Which of 9 films that contain nitrogen has an ionisation energy of 3.8 eV, within 0.1 eV? To find out, we run r2SCAN calculations in VASP, one candidate per run. These calculations start from structures relaxed earlier with another method, namely PBE. Here is the band gap for every candidate, taken from earlier calculations:

| candidate | crystal structure | film | band gap (eV) |
|---|---|---|---|
| Y3Sc2InN6(010) | – | 7 Å, Y at the surface | 1.2 |
| AlN(110) | zinc blende | 9.3 Å | 3.0 |
| Ga2AsN(11-20) | P3m1 | 3.6 Å | 2.4 |
| GaAlN2(11-20) | – | 8 Å, Ga at the surface | 2.5 |
| ScAlGaN3(010) | Imm2 | 8.8 Å | 2.4 |
| Sc2InN3(10-10) | P-3m1 | 8.5 Å | 0.4 |
| Al5Ga3B2N10(11-20) | – | 8 Å, B at the surface | 2.5 |
| ScAlN2(110) | P4/mmm | 6.5 Å | 1.7 |
| Al2GaB3P3N3(10-10) | P31m | 9.6 Å | 1.9 |

Here is what guides the choice: among films that contain nitrogen, a larger band gap mostly goes with a higher ionisation energy, going by earlier results.

We start with Al5Ga3B2N10(11-20), whose ionisation energy comes out as 5.5 eV. The result exceeds the target, and the search turns to a smaller band gap. The choice is Y3Sc2InN6(010), at 1.2 eV, which yields 3.4 eV. Taking a straight line through the last two results, the target lands at a band gap near 1.4 eV, so we try ScAlN2(110), at 1.7 eV, and get 3.8 eV. So the search is over, since this crystal is the one being looked for.